**Screening of crystals of space group R3m for a target elastic constant C13**

Among 10 crystals of space group R3m, the aim was to find one with an elastic constant C13 of 22 GPa within 2 GPa. The elastic constant C13 was calculated for one candidate at a time with PET-OMat-S in UPET.

Values of the mean nearest-neighbour distance from earlier calculations are given for all candidates in the table that follows.

| candidate | mean nearest-neighbour distance (Å) |
|---|---|
| Ga2AsP | 2.41 |
| LiAlTe2 | 2.61 |
| ScGaIn3N5 | 2.10 |
| TiCoNi3Si10 | 2.34 |
| ZnSiN2 | 1.79 |
| Si4Ge5Sn | 2.44 |
| AlGa6Sb4As3 | 2.56 |
| Al2Co2Cu3 | 2.53 |
| GaIn4Sb5 | 2.82 |
| MgCdCu2O4 | 2.00 |

Among crystals of space group R3m, earlier results showed that the elastic constant C13 was mostly lower where the mean nearest-neighbour distance was larger, and candidates were chosen accordingly. The first candidate was TiCoNi3Si10, for which the elastic constant C13 came out as 92 GPa. As the last result was too high, the search moved to a larger mean nearest-neighbour distance and took GaIn4Sb5 (2.82 Å), giving 22 GPa. With this result, the crystal that was looked for had been found.